## Search for a target minimum direct gap among crystals that contain silicon

This section looks for a minimum direct gap of 3.412 eV, to within 0.100 eV, among 10 crystals that contain silicon. The minimum direct gap of each candidate is computed separately with rev-vdW-DF2 in CP2K 2026.2. The geometries were taken from an earlier relaxation with PBE.

The known mean atomic mass of the candidates is as follows.

| candidate | structure | mean atomic mass (u) |
|---|---|---|
| Y2Si2O7 | C2/m | 31.5 |
| Si3Ge3N8 | Cc | 29.6 |
| SiSnC2 | I-42d | 42.7 |
| SiGe5N8 | Pm | 35.9 |
| Al2SiGeO7 | Cm | 24.2 |
| Si3Ge2 | R3m | 45.9 |
| SiSbAsO7 | P6_3 | 33.7 |
| HfSi5C6 | R3 | 32.6 |
| SiGe | wurtzite | 50.4 |
| TiPtSi | half-Heusler | 90.3 |

Among crystals that contain silicon, a higher mean atomic mass has mostly gone with a smaller minimum direct gap in earlier results, and the search uses this as a guide.

We start with SiGe, which gives 0.454 eV. This lies below the target. With its lower mean atomic mass of 24.2 u, Al2SiGeO7 is calculated next and gives 3.387 eV. This crystal meets the target of 3.412 eV within the tolerance, and the search stops.